This entry seeks the strain along [11-20] under uniaxial stress at which HfSeS (P3m1) has a band gap of 0.74 eV. A deviation of 0.01 eV is accepted. The runs use r2SCAN in VASP. The crystal structures had been relaxed beforehand with PBE+D3(BJ). Runs are available only at the following settings: -1, 0, +1 and +2 %.

The first run, at 0 %, gives 0.87 eV. The value is too high. One run gives no direction. The second run, at +2 %, yields 0.89 eV. The last step went the wrong way. The next run is on the other side, at -1 %. It gives 0.74 eV. This value counts as a match for the target of 0.74 eV. The search ends here.